**The strain along [001] under uniaxial stress at which MnPd (CsCl type) attains a given volume per atom**

To determine the strain along [001] under uniaxial stress at which MnPd (CsCl type) attains a volume per atom of 14.249 Å³, within 0.008 Å³, a series of PBEsol calculations was carried out in VASP 6.6.1. Calculations are available only at -2, -1, 0, +1 and +2 %, so the search is confined to these settings.

At 0 %, the initial run yields 14.187 Å³. Since the value falls short of the target and one run gives no indication of direction, the next calculation is placed at −1 %, yielding 14.250 Å³. This lies within the tolerance, and the search ended there.